# Target volume per atom: a search among crystals of space group P-6m2

This workflow searches 10 crystals of space group P-6m2 for a volume per atom of 45.1 Å³, accepting results within 0.5 Å³. Each candidate is calculated in turn with optB88-vdW in CP2K 2026.2. The mean atomic mass of each candidate is already known and is listed below.

| candidate | mean atomic mass (u) |
|---|---|
| NbWSe4 | 99 |
| NbMoS4 | 53 |
| TaWCN | 98 |
| LuPbAsI2 | 142 |
| GaInSe2 | 86 |
| NbWMo2S8 | 60 |
| Cd4As2Se | 97 |
| NbWTe4 | 131 |
| ZnCdSeS | 72 |
| NbWS4 | 67 |

The choice of candidate is guided by earlier results for crystals of space group P-6m2: in these, the mean atomic mass and volume per atom mostly rise together, so a higher mean atomic mass points to a larger volume per atom.

The calculation for TaWCN, the first candidate, yields a volume per atom of 10.8 Å³. As the value falls short of the target, a crystal with a higher mean atomic mass is chosen next. This is LuPbAsI2, at 142 u, and the result is 44.8 Å³. With this result inside the tolerance, the crystal sought has been found.